**Finding the pressure that gives GeBi4Te7 (P-3m1) a target change in volume per atom**

Calculations with rev-vdW-DF2 in VASP are used to find the pressure at which GeBi4Te7 (P-3m1) has a change in volume per atom of -2.6 %, within 0.3 %. Runs are available only at the following settings: 1, 2, 3 and 4 GPa.

A first calculation at 4 GPa gives -8.2 %.

Only settings on one side of the first run remain, since that run sat at the end of the range and fell below the target. Running 2 GPa gives -4.7 %.

From the last two runs, a linear estimate places the target at about 0.8 GPa. At 1 GPa, the nearest setting available, the result is -2.6 %.

This is within the tolerance of the target, and the search ends after three runs.